# A search over the pressure for a desired volume per atom in SiO2 (Cc)

The question considered here is which pressure brings the volume per atom of SiO2 (Cc) to 13.1 Å³, to within 0.1 Å³. It is answered by calculations in Quantum ESPRESSO 7.5 with PBEsol. Runs were possible at 0, 2, 4 and 6 GPa only, and the discussion below is confined to these settings.

The first calculation, at 0 GPa, gives 15.3 Å³. At 4 GPa, the calculation gives 13.1 Å³. This setting was selected because the preceding value was too high and because pressure lowers the volume per atom. The deviation from the target is within the tolerance. The search is accordingly complete after two runs.